Screening of films with (001) faces that contain selenium for a target ionisation energy

Calculations with PBE in CP2K are made, candidate by candidate, to find which of 8 films with (001) faces that contain selenium reaches an ionisation energy of 5.09 eV within 0.06 eV. Earlier calculations give the band gap of every candidate, as listed in the following table.

| candidate | crystal structure | film | band gap (eV) |
|---|---|---|---|
| Si5Se2O8(001) | – | 9 Å, Se at the surface | 2.768 |
| Hf3Se2O4(001) | – | 8 Å, Se at the surface | 1.002 |
| Ca3Mo3Se4O8(001) | – | 8 Å, Se at the surface | 0.752 |
| PbSe(001) | rock salt | 12.2 Å | 1.055 |
| BiSeCl(001) | Pnma | 11.7 Å | 1.653 |
| PtSnSe(001) | P2_13 | 9.5 Å | 0.455 |
| Ti3Se2O4(001) | – | 7 Å, Se at the surface | 0.574 |
| Pb3Se2S(001) | Immm | 19.6 Å | 0.295 |

A trend is known from earlier results for films with (001) faces that contain selenium: a larger band gap mostly goes with a higher ionisation energy. It is applied here to guide the choice.

The search starts with Hf3Se2O4(001), which gives 5.76 eV. With the result too high, Pb3Se2S(001) is calculated next, as its band gap of 0.295 eV is smaller. The value obtained is 4.44 eV. A straight line through the last two results puts the target at a band gap of about 0.643 eV. Of the remaining candidates, Ti3Se2O4(001) comes nearest (0.574 eV) and gives 5.98 eV. From a straight line through the two most recent points, a band gap of about 0.413 eV is expected to meet the target. Among those left, PtSnSe(001) (0.455 eV) is nearest, and its result is 5.09 eV. This result is close enough to 5.09 eV, and the crystal is taken as the one sought. In total, four runs were made.